Target: a maximum zone-centre phonon frequency without LO shift of 466.4 cm⁻¹ for Si11Sn (P-4m2), within 1.0 cm⁻¹. Setting: biaxial strain in the (001) plane. Method: PBEsol in VASP. For this, the options are 0, +1, +2 and +3 %, with nothing outside that list.

We start at 0 %, which gives 494.7 cm⁻¹.

Run one used an extreme setting, and its value was too high. That leaves settings on one side only, and +2 % comes next, giving 474.0 cm⁻¹.

A linear estimate from the last two runs points to about +2.7 %. The closest setting we can use is +3 %, and it gives 466.4 cm⁻¹.

That is within tolerance of the target, so the search stops here after three runs.